**Sn2SeS3 (P3m1): finding the pressure that gives a chosen lattice parameter a**

This section determines the pressure at which Sn2SeS3 (P3m1) attains a lattice parameter a of 3.632 Å, with a tolerance of 0.003 Å. All runs use MACE-MPA-0+D3(BJ) in MACE. Calculations can be run only at the settings 0, 1, 2 and 4 GPa.

The first run, at 2 GPa, gives 3.657 Å. At this stage the value is too high. Because pressure usually shortens the lattice parameters, the search moves to 4 GPa. The result is 3.634 Å. The tolerance is satisfied. The search therefore ends.